Notes on biaxial strain in the (001) plane and the target density of CoPtSi2 (Pmc2_1)

Goal for CoPtSi2 (Pmc2_1): find the biaxial strain in the (001) plane that gives a density of 9.345 g/cm³, to within 0.020 g/cm³. Runs are done in MACE at the MACE-MPA-0 level. The available settings are 0, +0.75, +1.5 and +2.25 %, and no others can be run.

At +1.5 % the result is 9.394 g/cm³. Stretching a crystal usually lowers its density. With the value too high, that points to +2.25 % as the next setting. Result: 9.300 g/cm³. Neither +1.5 % nor +2.25 % comes within the tolerance, though 9.345 g/cm³ lies between their results and no setting lies between them. Nearest: +2.25 %, with 9.300 g/cm³. Drawing a straight line between the results gives about +1.89 %.